**WS2 (single layer): minimum optical phonon frequency against biaxial strain in its plane**

At which biaxial strain in its plane does the minimum optical phonon frequency of WS2 (single layer) reach 309 cm⁻¹, within 1 cm⁻¹? Calculations with GFN1-xTB in tblite 0.8.0 answer this. The settings available for runs are -1.5, 0, +1.5 and +3 %, and no others.

The search begins with a run at +1.5 %, which gives 303 cm⁻¹. The value is too low. With one point the direction is unclear. At -1.5 %, the second run gives 313 cm⁻¹. A straight line through the two latest points suggests -0.3 %. Running at 0 %, as close as the settings allow, gives 308 cm⁻¹. The result lies within the tolerance. No further runs are needed.

The runs appear below in the order in which they were carried out.

\begin{tabular}{lr}
\hline
strain (\%) & min. optical phonon at Γ (cm⁻¹) \\
\hline
1.5 & 303 \\
-1.5 & 313 \\
0 & 308 \\
\hline
\end{tabular}